In this section I try to find which of 16 crystals that contain boron has a minimum direct gap of 0.91 eV to within 0.10 eV, calculating the minimum direct gap of one candidate after another with PBE in FLEUR. The geometries were not relaxed as part of these calculations, but had been relaxed beforehand with PBEsol.

For each candidate, the mean atomic mass is already known, as shown in the table below.

```
candidate	structure	mean atomic mass (u)
GaBP2	P-4m2	35.62
GaBSbP	P3m1	58.32
B2SbP	P-4m2	43.59
Ga2InB2As5	I-4m2	65.05
B2SbP	R3m	43.59
ScGaB2N4	P-42m	24.04
ScInBN3	P3m1	35.43
BN	NiAs type	12.41
Ga2InB2P5	I-4m2	43.08
In2BP3	I-4m2	55.56
AlBPN	P3m1	20.69
BAs	zinc blende	42.87
InB3N4	P-43m	25.41
GaBP2	P3m1	35.62
AlBAs2	P-4m2	46.91
B3Sb2P	P3m1	51.15
```

Previous results for crystals that contain boron reveal a tendency for a higher mean atomic mass to accompany a smaller minimum direct gap, and the candidates were chosen with this in mind. The search begins with AlBPN, for which the calculation gives 1.34 eV. This is too high, so the next candidate should have a higher mean atomic mass: InB3N4, with a mean atomic mass of 25.41 u, which gives 3.43 eV. Against the rule of thumb, InB3N4 moved the result further from the target, which shows that the mean atomic mass alone does not decide the outcome, and the search goes on. Since the result is too high, I chose a crystal with a higher mean atomic mass next, namely B3Sb2P (51.15 u), and it gives 0.97 eV. This meets the target of 0.91 eV within the tolerance, so the search ends with this crystal after three runs.